# Sc2SiGeO7 (Cm): adjusting pressure to reach a given lattice parameter b

The aim is to find the pressure at which Sc2SiGeO7 (Cm) has a lattice parameter b of 8.46 Å to within 0.01 Å, using rigid-ion Morse in LAMMPS. Calculations can only be run at the following settings: 0, 4, 8 and 12 GPa.

A first calculation at 0 GPa yields 8.59 Å.

The current value is too high. As pressure usually shortens the lattice parameters, 8 GPa is the sensible next step, and it gives 8.46 Å.

With 8.46 Å at 8 GPa, the target of 8.46 Å is met after two runs.